**A search of crystals of space group P2_1 for a chosen band gap**

A band gap of 2.8 eV, within 0.2 eV, is sought among 9 crystals of space group P2_1. The band gap of each candidate is obtained separately from an r2SCAN calculation in the unnamed plane-wave code.

The following table gives, for each candidate, the mean nearest-neighbour distance obtained in earlier calculations.

```
candidate  mean nearest-neighbour distance (Å)
Co2SiGe                                  2.318
GeSn                                     2.587
ZrSiN2O                                  1.744
TiSiO4                                   1.648
Mg2SiSnN4                                1.900
CsPH2O4                                  1.459
Ru4Si3Ge                                 2.394
HfSiN2O                                  1.738
TiSiN2O                                  1.709
```

Earlier results for crystals of space group P2_1 point to a tendency for the band gap to be smaller when the mean nearest-neighbour distance is larger, and the search makes use of this.

First to be calculated is CsPH2O4, which comes out at 6.0 eV.

As the result is too high, the search moves to a larger mean nearest-neighbour distance and takes Mg2SiSnN4 (1.900 Å), which comes out at 2.8 eV.

This meets the target of 2.8 eV within the tolerance, so this crystal is the match, after two runs.